### Search over biaxial strain in the (010) plane for a target mean nearest-neighbour distance in W3MoTe8 (Imm2)

Using r2SCAN+rVV10 in VASP 6.6.1, we searched for the biaxial strain in the (010) plane that brings the mean nearest-neighbour distance of W3MoTe8 (Imm2) to 2.732 Å, with a tolerance of 0.001 Å. The set of settings we were able to run comprises -2, -1, 0, +1 and +2 % and nothing else.

The search opened with a run at 0 %, which gave 2.725 Å. The value obtained so far was too low, and since stretching a crystal usually moves its atoms apart, the search moved to +1 %, which gave 2.732 Å. That is close enough to the target of 2.732 Å, and no further runs were needed.